## The density across crystals that contain selenium: a search for a set value

The task is to find which of 14 crystals that contain selenium has a density of 5.4 g/cm³, within 0.2 g/cm³. The density is calculated for one candidate at a time with PET-OMAD-S in UPET. For each candidate, the mean atomic mass is known in advance. The values are as follows.

```
candidate           mean atomic mass (u)
Zn4CdSeS4 (R3m)                       58
Mg2TeSe (I-42d)                       64
NaLiSe2 (P3m1)                        47
Sr2CaSe3 (P-3m1)                      75
SnPb3Te2Se2 (Pm)                     144
Na2Cd3SeS3 (R3m)                      62
Hg4Te2SeS (Cm)                       146
Mg2Cd2HgSe4S (Pm)                     82
Pb4Te2SeS (Cm)                       149
Sr6SeCN2 (P4/mmm)                     64
MgCdSeS (Pc)                          62
Pd4Te5Se3 (R3)                       108
Sb2Se3 (P6_1)                         96
GeSeS (I2_12_12_1)                    61
```

Earlier results for crystals that contain selenium show that those with a higher mean atomic mass mostly have a higher density. This guides the choice of candidates.

For the first candidate, Sr2CaSe3, the density comes out as 4.4 g/cm³.

As the result lies below the target, Sb2Se3 is chosen next for its higher mean atomic mass of 96 u. It yields 5.3 g/cm³.

This lies within the tolerance, which identifies this crystal as the one sought.